Choosing the strain along [1-100] under uniaxial stress that gives La2O3 (P-3m1) a wanted uniaxial stress

We want the strain along [1-100] under uniaxial stress at which La2O3 (P-3m1) has a uniaxial stress of 1.3 GPa, give or take 0.1 GPa. To find it we run r2SCAN+SOC calculations with the unnamed code. What we have to work with is a fixed set of settings, namely -1.5, -0.75, +0.75 and +1.5 %.

Our opening run at -1.5 % yields -1.4 GPa.

The value so far is too low, and since more stretching needs more tensile stress, the next setting to try is +0.75 %, which gives 0.6 GPa.

A straight line through the last two runs reaches the target at about +1.54 %. The nearest setting we can use is +1.5 %, and it gives 1.2 GPa.

So we have hit the target of 1.3 GPa within the tolerance, and it took three runs in total.